The question is at which pressure the density of WMoO4 (Cm) reaches 8.59 g/cm³, within 0.02 g/cm³. I answered it with PBE+D3(BJ) calculations in GPAW. We can run the calculations at 0, 1, 2, 3 and 4 GPa and at no other setting.

The first run, at 3 GPa, gives 8.70 g/cm³.

So far the value is too high. The next setting follows from the fact that pressure raises the density, which points to 2 GPa. Its result is 8.60 g/cm³. That is within the tolerance, so the search stops here.